# Tuning the band gap of In2O3 (R-3c) by share of In replaced by Ga

At which share of In replaced by Ga does the band gap of In2O3 (R-3c) reach 2.213 eV, within 0.100 eV? I answer this question with calculations using PBEsol+D3(BJ) in SIESTA. The available data are limited to the settings 0, 25, 50, 75 and 100 %.

A first calculation at 0 % yields 0.981 eV. I began at one end of the range of settings, and the result there was too low. All remaining candidates lie on the opposite side, so the second run uses 25 %. It gives 1.225 eV. That step was in the right direction but too short. The next run, further on at 50 %, gives 1.596 eV. On a linear estimate from the last two runs, the target lies at about 92 %. The next run was therefore at 100 %, which is as close as the settings allow, and it gives 2.572 eV. Drawing a straight line through the two most recent points, I expect the target at about 82 %. The nearest setting I can use is 75 %, giving 2.009 eV. Since the results for 75 % and 100 % enclose the target of 2.213 eV and no setting lies between these two, the search cannot go further, although neither result is within the tolerance. A linear estimate puts the target at about 84 %. The best available setting is 75 %, with 2.009 eV.